For ScInN2 (R-3m), the volume per atom depends on strain along [1-100] under uniaxial stress. Which value gives 12.19 Å³, within 0.01 Å³? PBEsol calculations in CP2K 2026.2 decide. We may pick from 0, +1.5, +3 and +4.5 %. No other setting can be run.

The first run, at 0 %, gives 11.99 Å³. We know that stretching a crystal usually gives it more volume. The current value is too low. This points to +1.5 % as the next setting. The result is 12.08 Å³.

By a straight line through the last two points, the target lies at about +3.3 %. The run at +3 %, the nearest setting, gives 12.19 Å³. That is close enough to 12.19 Å³. The search stops after three runs.